### Screening crystals that contain aluminium by effective electron mass

Goal: an effective electron mass of 0.191 mₑ, to within 0.020 mₑ. The candidates are 12 crystals that contain aluminium. PBEsol calculations in Quantum ESPRESSO are run for one at a time. Each candidate has a known minimum direct gap. These values come from earlier calculations and are listed below.

```
candidate    structure  minimum direct gap (eV)
AlAuO2            R-3m                      1.8
BaZrAl2O6          R32                      3.1
Al4InAs3P2         R3m                      1.1
ScAl2InO6        P-3m1                      3.1
Al2GeO5           Pnma                      3.8
AlGa2As2P        I-4m2                      1.3
MgAl2C2          P-3m1                      2.9
MgAl4GeN6           Cm                      3.2
Al2CS            I-42d                      1.5
LiAlO2            R-3m                      6.5
Al4SbAs2P        P-42m                      0.5
Sc3Al3Ga2P8       Cmm2                      0.8
```

Earlier results for crystals that contain aluminium show a trend. Those with a larger minimum direct gap mostly have a larger effective electron mass. This guides the choice.

1. Candidate one is AlAuO2. Its calculated effective electron mass is 0.555 mₑ.
2. The value is above the target. Next is Al4SbAs2P, with a smaller minimum direct gap of 0.5 eV. It gives 0.178 mₑ.

The result matches 0.191 mₑ within the tolerance. The search among the crystals stops here.